At what share of Sc replaced by Ti does the distance to the site's neighbours of ScAl3 (Cu3Au type) reach 2.8892 Å, within 0.0030 Å? Calculations with r2SCAN in the unnamed plane-wave code answer this. The choice of setting is limited to 0, 6.25, 12.5 and 25 %.

The first setting tried is 25 %. It yields 2.8377 Å.

The result is too low, and the first run sat at the edge of the range. So only one direction is left. Running 6.25 % gives 2.8469 Å.

That is closer, yet still short of the target. So we continue to 0 % and get 2.8895 Å.

Close enough to the target of 2.8892 Å. The search ends after three runs.